Out of 13 crystals of space group Cm, the goal is one with a band gap of 2.29 eV, within 0.20 eV. Candidates are calculated one after another with HSEsol in VASP. Before these calculations, the structures had been relaxed with a different method, LDA.

Here are the candidates with their mean atomic mass, which is known beforehand.

| candidate | mean atomic mass (u) |
|---|---|
| Zn4TeSe3 | 78 |
| Sc4ZrHfSi2O14 | 33 |
| Y4ZrHfSi2O14 | 41 |
| Mg2ZnHg3Te6 | 123 |
| MnHg2Te3 | 140 |
| Zn5CdSe3S3 | 64 |
| SiGe2Sn | 73 |
| ZnCd2Hg3Te6 | 138 |
| BaSrTi2O6 | 42 |
| ZrHfIn4Si2O14 | 46 |
| Zn5CdTeSe3S2 | 72 |
| Si2Ge9Sn | 69 |
| MgZn2S3 | 42 |

What helps in picking candidates is that, for crystals of space group Cm, earlier results mostly pair a higher mean atomic mass with a smaller band gap. The first candidate is ZrHfIn4Si2O14, and its band gap comes out at 4.55 eV. Too high. A higher mean atomic mass should help, so Zn4TeSe3 is next, with a mean atomic mass of 78 u, and it gives 1.98 eV. Fitting a straight line to the last two results gives a mean atomic mass of about 74 u. The remaining candidate closest to that is SiGe2Sn (73 u), and it comes out at 0.69 eV. Contrary to the rule of thumb, SiGe2Sn ends up further from the target, so other things besides the mean atomic mass matter. To bring the value up, the next candidate needs a lower mean atomic mass. That is Zn5CdSe3S3, with 64 u, which gives 2.23 eV. So this crystal is the one, found after four runs.